Among 11 crystals of two elements, which one comes to a Debye temperature of 349 K, within 9 K? To find out, MACE-MPA-0 calculations are run in MACE, one crystal at a time.

Earlier calculations give the following values of volume per atom for the candidates.

| candidate | structure | volume per atom (Å³) |
|---|---|---|
| NiBi2 | P31m | 24.82 |
| NbAs | I4_1md | 17.46 |
| In2Ru | Fddd | 18.65 |
| ZrPt8 | I4/mmm | 16.12 |
| CeS | rock salt | 23.11 |
| V2Mo | cubic Laves | 14.20 |
| Cu3Rh | R-3m | 12.81 |
| Rh2Sb | antifluorite | 18.23 |
| LuY | P-3m1 | 30.64 |
| FeSn2 | P4/mmm | 20.48 |
| TaNb | R-3m | 18.71 |

Earlier results for crystals of two elements show that those with a larger volume per atom mostly have a lower Debye temperature. This guides the choice of the next candidate.

Candidate 1 is NbAs. The calculation gives 443 K. Too high, so a larger volume per atom is wanted next. NiBi2, with 24.82 Å³, gives 132 K. A linear estimate through the last two points gives a volume per atom of about 19.68 Å³. The remaining crystal closest to that is FeSn2, at 20.48 Å³. It comes out at 220 K. Too low, so a smaller volume per atom is wanted next. Rh2Sb, with 18.23 Å³, gives 281 K. After four runs, the search ends without a match. The results so far, together with the rule that guided the search, place the wanted volume per atom between 17.46 Å³ and 18.23 Å³, but none of the untried candidates falls in that range. The closest result was that of Rh2Sb, at 281 K.